Using PET-OMat-S in UPET 0.3.1, we search for the thickness of a film with (010) faces that gives LaAu (Cmcm) a mean nearest-neighbour distance of 3.046 Å, within 0.005 Å. The choice is limited to 5.7, 11.4, 17 and 22.7 Å, because runs were possible only at these settings.

Starting at 22.7 Å gives a value of 3.141 Å.

With the first run at the limit of the range and its value too high, only the settings on the far side were left to try. 11.4 Å came next and gave 3.110 Å.

The value approached the target but did not reach it, so 5.7 Å is tried next and gives 3.047 Å.

The result lies close enough to 3.046 Å to count as a match, and the search stopped here.